Using G0W0@PBE in VASP 6.6.1, we searched for the biaxial strain in the (0001) plane at which the band gap of KNbO3 (R3m) equalled 3.25 eV within 0.01 eV. Before these calculations, the crystal structures had been relaxed with PBEsol. The available settings were -2.25, -1.5, -0.75 and 0 %, and no calculations were made between or beyond them.

The first run, at 0 %, gave 3.45 eV.

With the first run at the end of the available range and its result too high, every remaining candidate lay on one side. We took -0.75 % next and obtained 3.38 eV.

Drawing a straight line through the last two results, we estimated the target at about -2.14 %. We ran at -2.25 %, the nearest available setting, and obtained 3.25 eV.

With the result inside the tolerance around the target of 3.25 eV, the search finished after three runs.

Each of the runs above appears in the table below, listed in the order of calculation.

| strain (%) | band gap (eV) |
|---|---|
| 0 | 3.45 |
| -0.75 | 3.38 |
| -2.25 | 3.25 |